The target is a minimum direct gap of 3.78 eV for TaNbAl2O8 (Cm), with a tolerance of 0.01 eV. The setting varied is biaxial strain in the (001) plane. Each run is a WC calculation in SIESTA. The settings that can be computed are -1.5, -0.75, 0, +0.75 and +1.5 %.

The first run, at 0 %, gives 3.75 eV. The value lies below the target. A second point is needed. At −1.5 %, the result is 3.81 eV.

A straight line through the last two runs reaches the target at about −0.75 %. The nearest available setting is −0.75 %. It gives 3.78 eV. This is within the tolerance of the target. The search ends.